**Data on In4Sb3P (P-43m): strain along [110] under uniaxial stress and the resulting volume per atom**

This section records a search for the strain along [110] under uniaxial stress that brings the volume per atom of In4Sb3P (P-43m) to 31.207 Å³, with a tolerance of 0.020 Å³. All runs use LDA in VASP 6.6.1. Calculations are available only at the following settings: -1.5, -0.75, 0, +0.75 and +1.5 %.

The first run, at 0 %, gives 31.303 Å³. As the result to date is too high, and because stretching a crystal usually gives it more volume, the search moves to -0.75 %. This gives 31.211 Å³. As this falls within the tolerance, the search is complete.